**Tuning the band gap of ZrGeO4 (Cmmm) by varying the strain along [100] under uniaxial stress**

Using HSE06@PBE in GPAW 26.7.0, we searched for the strain along [100] under uniaxial stress at which ZrGeO4 (Cmmm) has a band gap of 3.13 eV, within 0.01 eV. Structural relaxation had been done with PBEsol before these calculations. Only 0, +1, +2 and +3 % are available as settings for the runs.

A first calculation at 0 % yields 3.23 eV. An extreme setting was tried first. It gave a value that was too high, which left settings on one side only. The second run, with +1 %, gave 3.19 eV. The target was not yet reached, so we went on to +2 %. It gives 3.16 eV. A straight line through the last two runs points to about +3.0 %. The run at +3 %, the nearest setting, gives 3.13 eV. The result is close enough to 3.13 eV, so no further runs were needed.